**Target net spin moment per atom in films that contain tin**

Search among 8 films that contain tin for a net spin moment per atom of 1.501 μB (tolerance 0.030 μB). Each candidate run separately, PBE in GPAW 26.7.0. Crystal structures were relaxed with PBEsol before these calculations. From earlier calculations, density of states near the Fermi level is already available for each candidate:

| candidate | crystal structure | film | DOS within 0.2 eV of the Fermi level (states/eV per atom) |
|---|---|---|---|
| Fe2SnSb3(010) | – | 13 Å, Sn at the surface | 0.61 |
| Mn3Sn(0001) | P6_3/mmc | 6.4 Å | 1.20 |
| CrSn2(0001) | – | 10 Å, Cr at the surface | 0.79 |
| MnAl2FeSn2(001) | P-4m2 | 6.0 Å | 0.80 |
| VGeSn(010) | Fdd2 | 11.2 Å | 0.89 |
| CuSnO2(100) | I4mm | 7.7 Å | 0.48 |
| CrMoSn4(0001) | – | 10 Å, Mo at the surface | 0.75 |
| CrWSn4(0001) | – | 10 Å, W at the surface | 0.70 |

Among films that contain tin, those with a higher density of states near the Fermi level have mostly had a larger net spin moment per atom in earlier results, so the search uses density of states near the Fermi level as a guide.

First candidate: VGeSn(010). Net spin moment per atom: 0.225 μB.

Below target, so higher density of states near the Fermi level next: Mn3Sn(0001), density of states near the Fermi level 1.20 states/eV per atom, gives 1.502 μB.

Accepted as the crystal looked for. Total: two runs.